The question addressed here is what biaxial strain in the (0001) plane gives GaN (wurtzite) a minimum direct gap of 1.67 eV, within 0.02 eV. It is answered by a sequence of WC calculations in PySCF. The structural parameters on which these values rest were obtained in an earlier relaxation with PBEsol. Calculations are available only at the following settings: 0, +0.8, +1.6 and +2.4 %.

A first calculation at 0 % returns 1.79 eV. At the extreme setting used first, the value was too high. This leaves only the settings on one side to be tried. The run at +0.8 % gives 1.73 eV. A straight line through the last two runs reaches the target at about +1.60 %. The nearest available setting is +1.6 %, which gives 1.62 eV. The search ends without a setting that satisfies the tolerance. The results for +0.8 % and +1.6 %, which are adjacent among the available settings, bracket the target of 1.67 eV, yet both fall outside the tolerance. The nearest result is 1.62 eV, at +1.6 %. A straight line between the two points meets the target at approximately +1.24 %.

The runs described above are listed below in the order in which they were carried out.

```
strain (%)  minimum direct gap (eV)
0                              1.79
0.8                            1.73
1.6                            1.62
```